To find out at which pressure the mean nearest-neighbour distance of SrO (rock salt) equals 2.53 Å to within 0.01 Å, a series of AM05 calculations was run in Quantum ESPRESSO 7.5. Only the settings 0, 4, 8, 12 and 16 GPa were available for the runs.

A first run was made at 12 GPa and gave 2.48 Å.
It is known that pressure usually brings the atoms closer together. As the current value was too low, this pointed towards 8 GPa, and that run returned 2.50 Å.
The last step went in the right direction but not far enough, so the next run was made further on at 4 GPa, which gives 2.53 Å.
This is close enough to the target of 2.53 Å, so the search ended after three runs.

The table below lists all of the runs described above, in the order in which they were carried out.

```
pressure (GPa),mean nearest-neighbour distance (Å)
12,2.48
8,2.50
4,2.53
```